The aim is to find the biaxial strain in the (10-10) plane at which the strain normal to the plane of AlInAsP (R3m) reaches 1.479 %, within 0.100 %. This is determined from PBEsol calculations in VASP 6.6.1. Only the following settings can be computed: -2, -1, +1 and +2 %.

At +1 %, the first calculation gives -0.729 %. The last result is too low. Given that a crystal that is stretched in a plane usually gets thinner across it, the search moves to -1 %. This setting yields 0.757 %. The last two runs define a straight line that meets the target at about -2.0 %. Running at the nearest available setting, -2 %, gives 1.546 %. This meets the target within the tolerance. The search ends after three runs.